Suppose we need ZrH2 (I4/mmm) with a density of 5.8 g/cm³, within 0.1 g/cm³. Which pressure achieves this? Calculations with r2SCAN in VASP 6.6.1 will tell. Calculations are available only at the following settings: 0, 5, 10 and 15 GPa.

A first calculation at 0 GPa returns 5.6 g/cm³.

The value so far is too low. Because pressure raises the density, the next setting should lie on the side this indicates, so we try 5 GPa. It gives 5.8 g/cm³.

We have reached the target of 5.8 g/cm³ within the tolerance, so we stop.